Among 13 crystals of 5 elements, we search for a formation energy of −0.5898 eV/atom, with a tolerance of 0.1000 eV/atom. The formation energy is calculated for one candidate after another, with PBEsol in GPAW. We already know the mean atomic mass for all candidates. The table shows these values.

```
candidate,mean atomic mass (u)
Zn4Si2GeSnO12 (R3),35.1
VCo3Ni2SiGe2 (Pm),57.6
Ba4HfNb2SnO12 (P4/mmm),61.2
AlGaIn2Bi2As2 (Pmm2),111.8
Al2InBSb2As2 (Pmm2),71.6
TiTaNbVSe8 (P-1),83.7
TaNb2Co3SiGe2 (Amm2),79.7
AlGaIn2SbAs3 (Cm),84.1
ZrHfTiMoO8 (P2),45.1
Al6Ga4InBSb12 (Cm),84.5
TiV3Co3PdSi4 (Pm),49.7
HfSiGeSnO8 (Pm),43.8
ZnSn5BiAsP2 (Amm2),100.5
```

The choice was guided by earlier results for crystals of 5 elements. In that group, those with a higher mean atomic mass mostly have a higher formation energy.

The search begins with VCo3Ni2SiGe2. Its formation energy is −0.2824 eV/atom.

That value is too high. We move to a lower mean atomic mass and take TiV3Co3PdSi4, whose mean atomic mass is 49.7 u. The result is −0.6837 eV/atom.

This result is within the tolerance, so the search is over. This is the crystal we wanted.